# Protocol: the strain along [100] under uniaxial stress needed for a target effective electron mass of TaNO (P2_1/c)

Using CP2K 2026.2 with PBE, I determine at which strain along [100] under uniaxial stress the effective electron mass of TaNO (P2_1/c) is 0.84 mₑ, to within 0.02 mₑ. My calculations are restricted to the settings 0, +1, +2 and +3 %, so I cannot evaluate any value in between.

Run 1 is at +3 %. It gives 1.17 mₑ. I began at the extreme setting of the range. That result was above the target, which leaves only the settings on one side. With +2 % I get 1.04 mₑ.

I estimate the target at about +0.5 % with a straight line through the previous two runs. Running at 0 %, the nearest setting, I obtain 0.85 mₑ. With this the target is met, and I close the search after three runs.

All runs described so far are summarized below in the order in which I carried them out.

```
strain (%),electron mass (mₑ)
3,1.17
2,1.04
0,0.85
```